Among 11 crystals of space group P-3m1, one with a volume per atom of 13.805 Å³ is sought, within 0.300 Å³. The volume per atom comes from PBE runs in VASP 6.6.1, one candidate after the other.

The mean atomic mass of each candidate is already known:

| candidate | mean atomic mass (u) |
|---|---|
| VCo2Si6 | 37 |
| K3Cr2CuO8 | 29 |
| Mg2SiO4 | 20 |
| BaSrMg4Sb4 | 81 |
| CuAuGe2 | 101 |
| Li2ScAlO4 | 19 |
| VMnAs2 | 64 |
| K3AgSe2O8 | 37 |
| TiV2C3 | 31 |
| Mn2Pd3Sn | 91 |
| Na2FeCoO4 | 28 |

In earlier results for crystals of space group P-3m1, mean atomic mass and volume per atom mostly rise together. A candidate with a higher mean atomic mass is therefore expected to have a larger volume per atom. Starting with TiV2C3 gives 9.352 Å³. That is too low, so the next candidate has a higher mean atomic mass: VMnAs2, at 64 u. It gives 15.833 Å³. The result exceeds the target, so a crystal with a lower mean atomic mass follows. VCo2Si6, with 37 u, gives 13.685 Å³. This crystal meets the target of 13.805 Å³, and the search ends after three runs.